## Picking out one of the crystals of space group R-3m by its mean nearest-neighbour distance

We search 15 crystals of space group R-3m for a mean nearest-neighbour distance of 2.32 Å, within 0.03 Å, calculating one candidate at a time with LDA in VASP 6.6.1.

We already know the mean atomic mass of every candidate, as the table shows.

```
candidate   mean atomic mass (u)
RhRu                         102
NaScO2                        25
In2CuIrSn2                   120
AlCu6Pt                       75
SrAg4P2                       83
MgAl                          26
Y3InN4                        55
Hf2Al3Pd                      91
Sc5P2N3                       33
CeIr3                        179
Ti2CN                         30
GaSb                          96
Bi                           209
MgHfP2                        66
Na2ICl                        52
```

Among crystals of space group R-3m, a higher mean atomic mass mostly goes with a larger mean nearest-neighbour distance, according to earlier results. This guides our next pick.

The first candidate is AlCu6Pt. It gives 2.46 Å.

That is too high, so we turn to a crystal with a lower mean atomic mass: Na2ICl, with 52 u. It gives 2.88 Å.

Na2ICl goes the wrong way. The rule of thumb fails here, and other factors besides the mean atomic mass matter. Since the value lies above the target, we move to a lower mean atomic mass and take NaScO2, at 25 u. It yields 2.17 Å.

The last two results, on a straight line, place the target at a mean atomic mass near 31 u. Ti2CN lies closest with 30 u and gives 2.11 Å.

The value for Ti2CN departs from the target, against expectation. We keep in mind that the mean atomic mass is only a guide, and go on. We need a higher value, so we choose Sc5P2N3, with a higher mean atomic mass of 33 u. Its result is 2.31 Å.

This is the crystal we are looking for, so the search stops here.